**Searching crystals that contain tin for a given effective hole mass**

The question was which of 11 crystals that contain tin has an effective hole mass of 0.841 mₑ, within 0.050 mₑ. I calculated the effective hole mass one candidate at a time with PBEsol in VASP.

Earlier calculations already give the band gap of every candidate, listed below.

| candidate | band gap (eV) |
|---|---|
| Si6GeSn3C2 (P3) | 0.51 |
| Hf4SiGeSn2O16 (P-4m2) | 3.18 |
| ZnCd2Sn3O6 (Cm) | 1.01 |
| Mg2SiSnAs4 (I-4) | 1.02 |
| Na2CdSnSe4 (I-42m) | 1.30 |
| Si2GeSnO8 (Immm) | 2.45 |
| Hf3SnO8 (P3m1) | 3.88 |
| SiSnS3 (R3c) | 0.77 |
| SiGe3Sn4O16 (Immm) | 1.19 |
| Ba2SnS3 (P-3m1) | 1.40 |
| TiSn2Pb3O9 (Pm) | 1.72 |

For crystals that contain tin, previous results suggest that the band gap and the effective hole mass mostly rise together. Candidates with a larger band gap should therefore have a larger effective hole mass, and I chose on that basis.

1. Hf4SiGeSn2O16 came first and gave 1.470 mₑ.
2. That is too high, so the next candidate needed a smaller band gap: TiSn2Pb3O9, with 1.72 eV. It gave 0.813 mₑ.

Since this is within the tolerance, this crystal is the answer, found after two runs.